We want the biaxial strain in the (100) plane at which HfTi7Si8 (Fmmm) has a volume per atom of 15.332 Å³, within 0.020 Å³. The calculations for this are done with r2SCAN in VASP. We can only run the calculations at the following settings: 0, +1, +2 and +3 %. Values in between are not available.

The calculation at 0 % comes first and gives 14.848 Å³. Our result is too low, so we need to move the setting. We know that stretching a crystal usually gives it more volume. That points us to +2 %, which gives 15.158 Å³. Following a straight line through the last two runs, the target should be at about +3.1 %. So we try +3 %, the nearest available setting, and get 15.324 Å³. That is close enough to the target of 15.332 Å³, so the search stops here after three runs.